## Share of Sb replaced by As needed for a given formation energy in AlGa5Sb6 (C222)

Which share of Sb replaced by As gives AlGa5Sb6 (C222) a formation energy of −0.225 eV/atom, within 0.010 eV/atom? Runs with PBE in VASP 6.6.1 settle it. Calculations can be done at 0, 33.3, 66.7, 83.3 and 100 % and at no other setting.

The first run, at 83.3 %, gives −0.324 eV/atom. This falls short of the target. To find the direction, a second run is made at 33.3 %. The result is −0.219 eV/atom. The result lies within the tolerance, so no further run is needed. Between the runs, the target of −0.225 eV/atom lies at about 36.2 %.